This brief searches 15 crystals that contain oxygen for a minimum direct gap of 4.480 eV within 0.200 eV. Candidates are calculated one by one with mBJ in VASP. The geometries used were relaxed with PBEsol in advance. Each candidate's mean atomic mass is known in advance:

```
candidate  structure  mean atomic mass (u)
BaZrAl2O6     P4/mmm                 37.85
CaZnO2          Pmmn                 34.36
LuScSi2O7         C2                 35.28
HfTeO4          Cmmm                 61.68
ZrHfPb2O6       Pmm2                 78.01
CO2               C2                 14.67
KNbO3            R3m                 36.00
YGa2InO6          R3                 43.92
BaTiO3          P4mm                 46.64
LiBiO3          C2/m                 52.78
Mg2ZrTiO6         R3                 28.37
Mg3AlGaO6        R3m                 24.15
KLaHf2O6       Fm-3m                 63.10
Mn2SeO         P-4m2                 51.21
SiGePb2O8       Cmm2                 53.59
```

Earlier results for crystals that contain oxygen show that those with a higher mean atomic mass mostly have a smaller minimum direct gap, which guides the choice.

First comes KNbO3. Its minimum direct gap is 3.850 eV. That is too low. The next candidate has a lower mean atomic mass: Mg2ZrTiO6 (28.37 u), which gives 4.364 eV. The search ends with this crystal, which meets the target after two runs.